The question is which of 9 crystals that contain aluminium has a Young's modulus of 294 GPa, within 7 GPa. The Young's modulus is calculated for one candidate at a time with LDA in the unnamed plane-wave code. Earlier calculations provide the formation energy for all candidates. The table gives them.

```
candidate  structure  formation energy (eV/atom)
LaYAl2O6      P4/mmm                       −3.66
ScAlGa2O6         R3                       −2.89
Al2CoCu         Cmmm                       −0.31
AlInO3           R3c                       −2.60
Al2AsP          P3m1                       −0.53
Ti2AlMo      Heusler                       −0.33
AlRu2Mo      Heusler                       −0.30
MgZnAl4O8      F-43m                       −3.17
Al3Cd          P-6m2                        0.06
```

This search draws on earlier results for crystals that contain aluminium. In those, the Young's modulus was mostly lower when the formation energy was higher. The next candidate is chosen accordingly.

The calculation for Al2AsP comes first. Its Young's modulus is 112 GPa. The target is higher. Hence MgZnAl4O8 is tried, whose formation energy is lower at −3.17 eV/atom. Its value is 274 GPa. The last two results, joined by a straight line, suggest a formation energy of about −3.50 eV/atom. Among those left, LaYAl2O6 (−3.66 eV/atom) is closest, and it gives 370 GPa. The search ends without a match. The results so far and the rule that guided the search place the wanted formation energy between −3.66 eV/atom and −3.17 eV/atom. No untried candidate has a formation energy in that range. The closest result was that of MgZnAl4O8, at 274 GPa.